To identify which of 8 crystals of space group Imm2 reaches a formation energy of −0.92 eV/atom within 0.05 eV/atom, the formation energy is calculated candidate by candidate with PBE as implemented in VASP 6.6.1. Known values of the mean atomic mass for the candidates are collected in the following table.

```
candidate    mean atomic mass (u)
MgZn3CoO5                   35.94
Al2CoPt2                   100.61
SrHg2Si2                   108.99
MgCr4FeO8                   29.72
ZrHfCr3N5                   49.57
DyTiFe11C                   59.76
HfTi2Ni3Sn3                 89.60
Zn6CuO7                     40.56
```

For crystals of space group Imm2, it is known from earlier results that the formation energy is mostly higher where the mean atomic mass is higher. This relation served as a guide in the search.

Calculation of SrHg2Si2 as the first candidate yields −0.11 eV/atom.

The value is too high, and DyTiFe11C, having a lower mean atomic mass of 59.76 u, is therefore examined. It gives −0.10 eV/atom.

The rule of thumb is not borne out by DyTiFe11C, whose result lies further from the target. Factors other than the mean atomic mass are evidently involved, and further candidates are calculated. To lower the result, a crystal with a lower mean atomic mass is selected: MgCr4FeO8 (29.72 u). Its calculation yields −1.98 eV/atom.

The last two results, joined by a straight line, indicate a mean atomic mass of approximately 46.66 u. The candidate closest to this, ZrHfCr3N5 (49.57 u), gives −0.93 eV/atom.

The target of −0.92 eV/atom is reached within the tolerance, and the search was completed after four runs with this crystal.